The candidates are 9 crystals of four elements. The goal is an effective electron mass of 0.447 mₑ, within 0.050 mₑ. Each candidate is calculated separately with LAK in VASP. The calculations start from structures that had already been relaxed with r2SCAN+rVV10.

For each candidate, the minimum direct gap is already known from earlier calculations. The table shows these values.

```
candidate     structure  minimum direct gap (eV)
TaSn2BiO6          Pmm2                      2.2
Ca2TaBiO6          Pmm2                      2.4
SnBiSbTe4          R-3m                      0.6
ScPbSbBr2         P-6m2                      0.9
Al2B4As3N3         Amm2                      1.5
Al2B4P3N3          Amm2                      1.7
TaPb2BiO6          Pmm2                      1.9
Ba2TaBiO6          Pmm2                      2.8
Sn3Bi6Te11Se         Cm                      0.8
```

Among crystals of four elements, a larger minimum direct gap mostly goes with a larger effective electron mass. The search uses this to choose the next candidate.

Al2B4P3N3 is calculated first. It gives 0.649 mₑ. The value is too high. Al2B4As3N3 is calculated next, because its minimum direct gap of 1.5 eV is smaller. The result is 0.597 mₑ. From the two latest results, a linear estimate puts the target at a minimum direct gap of 0.9 eV. The next candidate is ScPbSbBr2, whose minimum direct gap is 0.9 eV. The calculation gives 0.420 mₑ. Its result matches the target of 0.447 mₑ within the tolerance. This crystal is the one sought.